### Screening films with (001) faces that contain germanium for a target ionisation energy

Among 13 films with (001) faces that contain germanium, I'm looking for one whose ionisation energy comes to 5.16 eV, within 0.09 eV. Method: PBEsol in GPAW, one candidate per run.

For each candidate, the band gap from earlier calculations is as follows.

```
candidate        crystal structure                               film  band gap (eV)
Ge2PbSe3(001)                    –             9 Å, Ge at the surface           0.60
Ge3Sn3S4O8(001)                  –              8 Å, S at the surface           0.46
SiGeN2O(001)                  P2_1                              4.8 Å           2.51
SiGe2Br(001)                     –  10 Å, H-capped, Br at the surface           0.64
SiGe2(001)                    C2/c                    9.7 Å, H-capped           0.88
Ge(001)                   P4_32_12                    5.3 Å, H-capped           1.83
ZrGeO4(001)                      –             10 Å, O at the surface           3.84
Al2Ge2O7(001)                 C2/c                              4.6 Å           3.22
MgGeO3(001)                   C2/m                             18.7 Å           2.58
GeSn(001)                     Pmma                    6.2 Å, H-capped           0.67
Ge3Sn(001)                    C2/m                    7.2 Å, H-capped           0.99
GeTe(001)                   P4/nmm                             17.7 Å           0.36
TiGeO4(001)                 P2_1/c                              7.4 Å           1.87
```

Past results on films with (001) faces that contain germanium point one way. A larger band gap usually comes with a higher ionisation energy, and that helps decide what to try.

I started with ZrGeO4(001), which gives an ionisation energy of 7.53 eV.

That's too high, so next is a crystal with a smaller band gap: Ge3Sn(001), at 0.99 eV. It gives 4.85 eV.

Too low. Going to a larger band gap, I picked Ge(001) (1.83 eV), which gives 5.21 eV.

This crystal fits the target of 5.16 eV. The search ends here.